Using the unnamed code at the PBE level, we searched for the share of As replaced by P giving AlInAs2 (P-4m2) a band gap of 0.87 eV, within 0.05 eV. The settings open to us are limited to 0, 25, 50, 75 and 100 %.

A first calculation at 75 % yields 1.24 eV. The value lies above the target, so a second point at 100 % was calculated to fix the direction. It gives 1.57 eV. From the last two runs, a linear estimate gives roughly 47 %. The run at 50 %, the closest available, yields 0.89 eV. That falls within the tolerance, which ends the search after three runs.